Which of 14 crystals of three elements has a volume per atom of 15.5 Å³, to within 0.6 Å³? I answer it with CHGNet 0.3.0 in the chgnet package, one candidate after another. The table below lists the mean atomic mass of each candidate, which is already known.

| candidate | structure | mean atomic mass (u) |
|---|---|---|
| TiSiGe | Fdd2 | 49.53 |
| OsSbSe | P2_1/c | 130.32 |
| RbTl2Bi | Heusler | 175.80 |
| SrTiO3 | Amm2 | 36.70 |
| Y3GaN4 | Cmmm | 49.06 |
| TiGeO4 | P2_1/c | 30.75 |
| HfVSe4 | P4/mmm | 90.89 |
| SrAg2Hg | Cmcm | 125.99 |
| V2CuO6 | C2/m | 29.05 |
| In3Ni2Pd | Cmmm | 94.71 |
| FeHS2 | Cmcm | 30.24 |
| Mg5ZnO6 | C2/m | 23.57 |
| Ti3VO8 | Cmmm | 26.88 |
| Y2Sc2Si3 | P-6m2 | 50.28 |

For crystals of three elements, earlier results show the mean atomic mass and the volume per atom mostly rising together. I use this to pick the next candidate. I start with Ti3VO8, which gives 10.6 Å³. Since the result lies below the target, I pick Y2Sc2Si3, whose mean atomic mass is higher at 50.28 u. It gives 25.0 Å³. From the last two results, a straight line gives about 34.84 u for the mean atomic mass. I take SrTiO3 (36.70 u), the nearest candidate left, and get 12.4 Å³. Going by a straight line through the last two results, the target lies near a mean atomic mass of 40.04 u. The closest remaining candidate is Y3GaN4, at 49.06 u, which gives 13.7 Å³. A straight line through the last two results puts the target at a mean atomic mass of about 66.17 u. Of the crystals left, TiSiGe comes nearest (49.53 u), and it gives 15.2 Å³. This lies within the tolerance, so the search ends with this crystal after five runs.